Ge2SnTe3 (P-3m1): density against strain along [11-20] under uniaxial stress

Goal: the strain along [11-20] under uniaxial stress where Ge2SnTe3 (P-3m1)'s density comes to 6.43 g/cm³, within 0.01 g/cm³. Calculations are done with PBEsol in GPAW. The choice of setting is limited to 0, +1.5, +3 and +4.5 %.

Start at 0 %. The result is 6.56 g/cm³. So far the value is too high. Since stretching a crystal usually lowers its density, we move to +1.5 %. The result is 6.52 g/cm³. Draw a straight line through the last two results. It meets the target near +4.9 %. So the next run is at +4.5 %, which gives 6.43 g/cm³. This meets the target 6.43 g/cm³. No further runs are needed.